# Search among crystals that contain magnesium for a specified formation energy

Among 11 crystals that contain magnesium, the one with a formation energy of -0.85 eV/atom, within 0.06 eV/atom, was sought. The formation energy was calculated for one candidate at a time at the LDA level with GPAW 26.7.0. The table below summarizes the mean atomic mass of the candidates, which was known prior to the search.

| candidate | structure | mean atomic mass (u) |
|---|---|---|
| MgZn2SeS2 | P3m1 | 50 |
| MgZnO2 | Ima2 | 30 |
| Mg3BN3 | P4/mmm | 18 |
| MgHgSe2 | P-6m2 | 96 |
| Mg2SiSnN4 | I-4 | 31 |
| MgScAu2 | Heusler | 116 |
| MgZn2CdO4 | Pm | 41 |
| Mg3PbSe4 | P-43m | 74 |
| MgSnO3 | R-3 | 38 |
| MgZnCd2S4 | P3m1 | 55 |
| Mg3Zn2Cd3Se8 | Pm | 73 |

The choice of the next candidate was based on earlier results for crystals that contain magnesium, according to which a higher mean atomic mass is mostly accompanied by a higher formation energy. The calculation for Mg2SiSnN4, chosen as the first candidate, yielded -1.01 eV/atom. As the value was too low, MgSnO3 was taken next because of its higher mean atomic mass of 38 u. A value of -2.45 eV/atom was obtained. The result for MgSnO3 moved away from the target, contrary to the rule of thumb, which indicates that the mean atomic mass is not the only factor. The search was nevertheless continued. A crystal with a higher mean atomic mass was required, since the result was too low. For MgHgSe2, with 96 u, the calculation yielded -0.63 eV/atom. The result lay above the target. Accordingly, a candidate with a lower mean atomic mass was selected, namely Mg3Zn2Cd3Se8 (73 u), which gave -0.82 eV/atom. With this value, the crystal sought was found, and no further candidates were examined.